Runs with MACE-MPA-0 in MACE 0.3.16 determine at which share of Si replaced by Ge the density of SiO2 (P6_322) equals 2.23 g/cm³, within 0.06 g/cm³. The search is limited to the settings 0, 25, 50, 75 and 100 %.

The search begins at 100 %, with a result of 3.16 g/cm³. An extreme setting gives the first value, and that value is too high. The search therefore continues on the one remaining side with 50 %, which returns 2.65 g/cm³. The last two runs, joined by a straight line, point to roughly 9 %. At 0 %, the nearest available setting, the result is 2.04 g/cm³. A straight line through the last two runs reaches the target at about 16 %. The nearest available setting is 25 %, which gives 2.35 g/cm³. Between 0 % and 25 % there is no further setting, and the target of 2.23 g/cm³ sits between their results. Neither is within the tolerance. The search reports 25 % as the closest, at 2.35 g/cm³, and estimates by a straight line that the target lies near 15 %.